This page tracks a search through 12 films that contain antimony for a surface energy of 0.52 J/m² within 0.03 J/m², with each candidate calculated separately in VASP at the PBE level. Earlier calculations already give the mean nearest-neighbour distance of each candidate, as listed in the table below.

```json
[
  {"candidate": "Al3Ga2Sb4As(11-20)", "crystal structure": "R3m", "film": "4.3 Å", "mean nearest-neighbour distance (Å)": 2.579},
  {"candidate": "ZnSnSb2(110)", "crystal structure": "I-42d", "film": "4.5 Å", "mean nearest-neighbour distance (Å)": 2.700},
  {"candidate": "Al2SbP(11-20)", "crystal structure": "R3m", "film": "8.3 Å", "mean nearest-neighbour distance (Å)": 2.441},
  {"candidate": "ZnSb(010)", "crystal structure": "Pbca", "film": "7.8 Å", "mean nearest-neighbour distance (Å)": 2.659},
  {"candidate": "InBSbP(11-20)", "crystal structure": "P3m1", "film": "7.9 Å", "mean nearest-neighbour distance (Å)": 2.163},
  {"candidate": "MgPtSb(110)", "crystal structure": "half-Heusler", "film": "11.2 Å", "mean nearest-neighbour distance (Å)": 2.681},
  {"candidate": "AlSb(11-20)", "crystal structure": "wurtzite", "film": "6.6 Å", "mean nearest-neighbour distance (Å)": 2.675},
  {"candidate": "NaSb(001)", "crystal structure": "P2_1/c", "film": "5.6 Å", "mean nearest-neighbour distance (Å)": 3.041},
  {"candidate": "TiCoSb(110)", "crystal structure": "half-Heusler", "film": "8.3 Å", "mean nearest-neighbour distance (Å)": 2.420},
  {"candidate": "AlInSbAs(110)", "crystal structure": "P222_1", "film": "8.8 Å", "mean nearest-neighbour distance (Å)": 2.586},
  {"candidate": "Sb4Te3Se3(010)", "crystal structure": "C2/m", "film": "8.3 Å", "mean nearest-neighbour distance (Å)": 2.690},
  {"candidate": "BiSb3Te4S2(010)", "crystal structure": "Cm", "film": "8.3 Å", "mean nearest-neighbour distance (Å)": 2.672}
]
```

The choice is guided by a pattern seen in earlier results for films that contain antimony: a larger mean nearest-neighbour distance mostly comes with a lower surface energy.

Starting with ZnSnSb2(110), the surface energy is 0.37 J/m².

Below target. A candidate with a smaller mean nearest-neighbour distance is taken: ZnSb(010), mean nearest-neighbour distance = 2.659 Å, giving 0.33 J/m².

With ZnSb(010) the value moved the wrong way, so factors other than the mean nearest-neighbour distance must play a part. The search goes on. Because the result is too low, we choose Al3Ga2Sb4As(11-20) next, whose mean nearest-neighbour distance of 2.579 Å is smaller. Its value is 0.41 J/m².

The linear estimate from the last two results is a mean nearest-neighbour distance of about 2.469 Å, so we take Al2SbP(11-20), whose mean nearest-neighbour distance of 2.441 Å is nearest among those left. It gives 0.53 J/m².

With this result the search is complete, as this crystal is the one we set out to find.